Search among crystals that contain fluorine for a given effective hole mass

This entry records a search among 8 crystals that contain fluorine for one with an effective hole mass of 1.970 mₑ, to within 0.100 mₑ. Candidates are calculated one after another using PBEsol in the unnamed code.

Earlier calculations provide the minimum direct gap for every candidate, as given in the following table.

| candidate | minimum direct gap (eV) |
|---|---|
| GeF2 (Pnma) | 3.95 |
| CaF2 (fluorite) | 7.51 |
| Ca3PbF8 (Pm-3m) | 5.56 |
| Ba2CdSe2F2 (P-4m2) | 1.89 |
| CsPbF3 (cubic perovskite) | 2.62 |
| CsF (rock salt) | 5.64 |
| CsKAs2F12 (P-1) | 5.41 |
| BaYSe2F (P4/mmm) | 1.70 |

For crystals that contain fluorine, previous results indicate that the effective hole mass is mostly larger when the minimum direct gap is larger. This is used to order the candidates.

Starting with CsF, the result was 1.820 mₑ. The result falls short of the target. The next candidate is therefore CaF2, whose minimum direct gap is larger at 7.51 eV. Its result was 1.992 mₑ. The result matches the target of 1.970 mₑ, so this is the crystal that was looked for. The search took two runs.